Which of these 12 crystals of space group P-6m2 has an elastic constant C13 of 116.21 GPa, within 7.00 GPa? I calculated the elastic constant C13 with PBEsol in the unnamed plane-wave code, one candidate at a time.

The mean nearest-neighbour distance of each candidate is already known from earlier calculations, and I list it in the table below.

```
candidate  mean nearest-neighbour distance (Å)
Au2PdPt                                  2.787
VWN2                                     2.104
BaAlSi                                   2.830
K2ZnHgAs2                                2.868
TaWCN                                    2.183
TaMo3N4                                  2.162
TaAlMoC                                  2.292
WMo2C3                                   2.183
AlRuWC                                   2.229
SrGeSn                                   2.984
YAlN2                                    2.151
Ta3VN4                                   2.166
```

Among crystals of space group P-6m2, a larger mean nearest-neighbour distance has mostly gone with a lower elastic constant C13 in earlier results, so I let that guide which candidate to try.

For BaAlSi, the first one I calculated, the elastic constant C13 is 23.70 GPa. That is too low, so next is a crystal with a smaller mean nearest-neighbour distance: TaAlMoC, with 2.292 Å. It gives 147.84 GPa. Too high. I moved to Au2PdPt, whose mean nearest-neighbour distance is larger at 2.787 Å, and got 146.84 GPa. After three runs, the search ends without a match. Going by the results so far and the rule I used to pick candidates, the crystal I am after should have a mean nearest-neighbour distance between 2.787 Å and 2.830 Å, but none of the untried candidates falls in that range. The closest I got was Au2PdPt, at 146.84 GPa.